Here the question is which of 12 crystals of space group P4/mmm that contain oxygen has a Young's modulus of 215.0 GPa, within 3.0 GPa. To answer it, I calculate the Young's modulus with SevenNet-l3i5 in SevenNet, one crystal at a time.

For each candidate, the mean nearest-neighbour distance is known from earlier calculations and is given here.

```
candidate,mean nearest-neighbour distance (Å)
BaSn2PbO6,2.25
Ba2MnSnO6,2.19
La3TiAl2O9,2.07
Ba2SnPbO6,2.28
BaZr2PbO6,2.29
Ba2CdHgO4,2.26
Ba2HfMnO6,2.19
Ca2ZrHfO6,2.23
Sr3Ti2NbO9,2.14
ReMoO6,1.90
KLaSn2O6,2.21
Ba3TaPb2O9,2.28
```

For crystals of space group P4/mmm that contain oxygen, earlier results suggest that the Young's modulus is mostly lower where the mean nearest-neighbour distance is larger. I let this guide the search.

The first candidate is ReMoO6. Its Young's modulus comes out as 275.0 GPa. To bring the value down, I go to a crystal with a larger mean nearest-neighbour distance: La3TiAl2O9 (2.07 Å). It gives 235.7 GPa. If I draw a straight line through the last two results, the target falls at a mean nearest-neighbour distance of about 2.16 Å. The closest remaining candidate is Sr3Ti2NbO9, at 2.14 Å, and it yields 214.2 GPa. This candidate is the one I wanted, found after three runs.